The aim of this search is the biaxial strain in the (10-10) plane that brings the mean nearest-neighbour distance of Zn2BeS3 (P3m1) to 2.212 Å within 0.001 Å. All runs use PBEsol in VASP. Runs are possible only at 0, +1, +2 and +3 %, so the answer has to come from these settings.

My first calculation was at 0 %. The result is 2.205 Å.

The value so far was too low. Since stretching a crystal usually moves its atoms apart, I moved to +1 %, on the side this points to, and obtained 2.212 Å.

With that, the target of 2.212 Å is met within the tolerance, after two runs in total.